We search for the pressure that gives InAgSe2 (I-42d) a density of 5.917 g/cm³ within 0.050 g/cm³. The density is calculated with PBE in GPAW. Only the settings 0, 1.5, 3 and 6 GPa are available for calculation.

The search starts at 0 GPa, which gives 5.478 g/cm³.

The search has so far given a value that is too low. We used the fact that pressure raises the density to choose the next setting. That setting is 1.5 GPa. The result is 5.648 g/cm³.

Drawing a straight line through the last two runs gives about 3.9 GPa. At 3 GPa, the nearest available setting, the result is 5.801 g/cm³.

The change was in the right direction but too small. A run further on, at 6 GPa, gives 6.068 g/cm³.

The settings 3 GPa and 6 GPa are neighbours among those available. The target of 5.917 g/cm³ lies between their results. Neither result is within the tolerance. The closer one comes from 3 GPa, with 5.801 g/cm³. A straight line between the two results reaches the target at about 4.3 GPa.